InSbTe3 (single layer): finding the biaxial strain in its plane that gives a chosen mean nearest-neighbour distance

This section determines the biaxial strain in its plane at which InSbTe3 (single layer) attains a mean nearest-neighbour distance of 2.9532 Å, with a tolerance of 0.0010 Å. All runs use PBEsol in VASP. Runs are possible at -1.5, -0.75, 0, +0.75 and +1.5 % and at no other setting.

We begin at 0 %. The result is 2.9602 Å.

At this stage the value is too high. Because stretching a crystal usually moves its atoms apart, the search moves to -0.75 %. The result is 2.9531 Å.

The result falls within the tolerance around the target. The search is complete after two runs.